## Determination of the thickness of a film with (001) faces at which SiO2 (P4_12_12) attains a prescribed electron affinity

For SiO2 (P4_12_12), the thickness of a film with (001) faces is sought at which the electron affinity equals 3.877 eV within a tolerance of 0.007 eV. The calculations are done with PBE in GPAW 26.7.0. Only the settings 7.1, 8.9, 10.7 and 12.4 Å are available for the runs.

Starting at 12.4 Å, the calculation gives 3.774 eV. The first run, at the extreme setting, gave a value that was too low, which leaves only one direction open. The run at 8.9 Å comes next and yields 3.872 eV. The result agrees with the target of 3.877 eV within the tolerance, so the search is complete after two runs.